### Search among crystals of space group P4mm for a target maximum zone-centre phonon frequency without LO shift

The aim was to find, among 14 crystals of space group P4mm, one whose maximum zone-centre phonon frequency without LO shift is 176 cm⁻¹ to within 20 cm⁻¹. I used PBE+D3(BJ) in VASP and calculated one candidate at a time.

The table below lists the mean nearest-neighbour distance of each candidate, taken from earlier calculations.

| candidate | mean nearest-neighbour distance (Å) |
|---|---|
| Li2Be2CS | 2.0388 |
| Li2Be2SeC | 2.0782 |
| Ag2ICl | 2.7210 |
| Bi2IBrO2 | 2.6556 |
| As2IBrO2 | 2.4369 |
| CaZrI2O2 | 2.5219 |
| In2BiSb | 3.0779 |
| AuSbS2 | 2.5124 |
| AlBiO3 | 1.9366 |
| LuScCl2O2 | 2.3830 |
| LuScBr2O2 | 2.4306 |
| In2IBrO2 | 2.5370 |
| Sb2IBrO2 | 2.5800 |
| MgGeO3 | 1.8660 |

For crystals of space group P4mm, earlier results indicate that a larger mean nearest-neighbour distance mostly goes with a smaller value of maximum zone-centre phonon frequency without LO shift, and I chose the candidates with this in mind.

A first run for MgGeO3 gives 747 cm⁻¹.

The result lies above the target, so the next candidate was Ag2ICl, with a larger mean nearest-neighbour distance of 2.7210 Å. Its result is 163 cm⁻¹.

This is the crystal sought, with a value that matches 176 cm⁻¹ within the tolerance.